Using VASP with PBEsol, several runs were made to find the biaxial strain in the (001) plane at which SiGe (zinc blende) has a maximum zone-centre phonon frequency without LO shift of 416 cm⁻¹, allowing a difference of 1 cm⁻¹. No settings other than -1.6, -0.8, 0 and +0.8 % can be used in the calculations.

The search starts at 0 %, where the result is 406 cm⁻¹. The result lies below the target, but with only one run it is not clear which way to move. A second run at +0.8 % gives 402 cm⁻¹. From the last two runs, a straight line would reach the target near −2.00 %. Since the nearest available setting is −1.6 %, the next run uses it and gives 416 cm⁻¹. Since this lies within the tolerance, no further runs are needed.